The goal is a uniaxial stress of −3.9 GPa for CoNi3B2 (Fmm2), with a tolerance of 0.8 GPa. We vary the strain along [001] under uniaxial stress and calculate each case with PBEsol in VASP. Only a fixed set of settings can be run: -2, -1, +1 and +2 %.

A first calculation at +2 % gives 7.0 GPa. Here the result is too high. Since more stretching needs more tensile stress, we can tell where to look rather than guess. The next run uses +1 %, and it yields 3.6 GPa.

The last two runs define a straight line. It meets the target at about −1.2 %, so we take the nearest setting, −1 %. The result is −3.9 GPa. The run at −1 % gives −3.9 GPa, which is close enough to −3.9 GPa. The search ends after three runs.

Here are all the runs from this text, set out in order. The first row is the first run made.

```
strain (%),uniaxial stress (GPa)
2,7.0
1,3.6
-1,-3.9
```